Using SIESTA with vdW-DF-cx, I determine at which thickness of a film with (110) faces the electron affinity of Cs2SnCl6 (Fm-3m) is 4.22 eV, to within 0.04 eV. The crystal structures were relaxed beforehand with PBEsol. I can run the calculations only at the following settings: 3.7, 7.3, 11 and 14.6 Å.

I begin with a run at 14.6 Å and obtain 4.51 eV.

7.3 Å is my second choice: the first run sat at one end of the available settings and returned a value that was too high, so the remaining options all lie on one side. The run with 7.3 Å gives 4.22 eV. That meets the target of 4.22 eV within the tolerance, and the search ends after two runs.